Here I try to find, out of 10 vanadium-doped crystals that contain silicon, one whose change in volume per atom is -0.905 % within 0.100 %. Each candidate is calculated separately with r2SCAN in the unnamed plane-wave code. The table gives the distance to the site's neighbours of each candidate, taken from earlier calculations.

```json
[
  {"candidate": "CoSi", "crystal structure": "P2_13", "defect": "V-doped, cell of 32 atoms", "mean distance to neighbours (Å)": 2.560},
  {"candidate": "ZrCo2Si2", "crystal structure": "I4/mmm", "defect": "V-doped, cell of 25 atoms", "mean distance to neighbours (Å)": 2.940},
  {"candidate": "SiC", "crystal structure": "R3m", "defect": "V-doped, cell of 70 atoms", "mean distance to neighbours (Å)": 1.969},
  {"candidate": "ZnCu2SiTe4", "crystal structure": "I-42m", "defect": "V-doped, cell of 32 atoms", "mean distance to neighbours (Å)": 2.620},
  {"candidate": "MgZnSi2O6", "crystal structure": "R3", "defect": "V-doped, cell of 40 atoms", "mean distance to neighbours (Å)": 1.913},
  {"candidate": "ZrHfTi2Si8", "crystal structure": "Cm", "defect": "V-doped, cell of 24 atoms", "mean distance to neighbours (Å)": 2.640},
  {"candidate": "W2MoSi6", "crystal structure": "C222", "defect": "V-doped, cell of 36 atoms", "mean distance to neighbours (Å)": 2.575},
  {"candidate": "Ti3Ta3Si2C4", "crystal structure": "P3m1", "defect": "V-doped, cell of 48 atoms", "mean distance to neighbours (Å)": 2.184},
  {"candidate": "Ti3TaSi3Ge", "crystal structure": "Pmm2", "defect": "V-doped, cell of 32 atoms", "mean distance to neighbours (Å)": 2.774},
  {"candidate": "TiSi2", "crystal structure": "Fddd", "defect": "V-doped, cell of 36 atoms", "mean distance to neighbours (Å)": 2.633}
]
```

Among vanadium-doped crystals that contain silicon, those with a larger distance to the site's neighbours have mostly shown a smaller change in volume per atom in earlier results. I relied on this when selecting candidates.

1. My first calculation is for V-doped MgZnSi2O6 and gives 1.696 %.
2. To bring the value down, I pick V-doped ZrHfTi2Si8, with a larger distance to the site's neighbours (2.640 Å), and get -1.135 %.
3. A straight line through the last two results puts the target at a distance to the site's neighbours of about 2.581 Å. Of the remaining candidates, V-doped W2MoSi6 comes nearest (2.575 Å), and it gives -0.503 %.
4. A linear estimate from the last two results points to a distance to the site's neighbours near 2.616 Å. The closest remaining candidate is V-doped ZnCu2SiTe4, at 2.620 Å, which gives 0.561 %.
5. Contrary to the rule of thumb, V-doped ZnCu2SiTe4 took the value further from the target. The distance to the site's neighbours clearly does not decide everything, and I go on. Since the value is above the target, I choose V-doped TiSi2, whose distance to the site's neighbours is larger at 2.633 Å. Its result is -0.939 %.

It matches the target of -0.905 %, so the search ends with this crystal.